Using PBE in SIESTA, we calculate the density of one candidate at a time, looking among 11 crystals of space group Pm that contain germanium for one that gives 7.1 g/cm³ within 0.3 g/cm³.

For every candidate, the mean atomic mass is already known. The table lists it.

```
candidate,mean atomic mass (u)
Ni2Pt2SiGe3,94.19
Ta4Ge3C,119.21
ZrTi3Si3Ge,48.96
Pt5RuSiGe2,138.87
Ni3PtSi3Ge,66.01
CoPt3Si2Ge2,105.70
NiPdSiGe,66.46
Si2GeSn3N8,42.64
Hf2Si2GeSnN8,51.18
Ti3PtGe4,78.65
Co3PdSi2Ge2,60.58
```

Earlier results tell us something helpful about crystals of space group Pm that contain germanium: those with a higher mean atomic mass mostly have a higher density. We let this guide the search. Our first calculation is for Ti3PtGe4, with a result of 7.8 g/cm³. We are above the target, so we go to NiPdSiGe, whose mean atomic mass of 66.46 u is lower. This gives 7.6 g/cm³. To bring the value down toward the target, we try Co3PdSi2Ge2, with a lower mean atomic mass of 60.58 u. The result is 7.5 g/cm³. Too high. The next candidate should have a lower mean atomic mass, so we take Hf2Si2GeSnN8, at 51.18 u, and get 6.0 g/cm³. The search is now finished, and it has not found the crystal we were after. From the rule behind the search and the values computed so far, the mean atomic mass should fall between 51.18 u and 60.58 u. Checking the remaining candidates shows that none of them is in this range. The nearest result came from Co3PdSi2Ge2, at 7.5 g/cm³.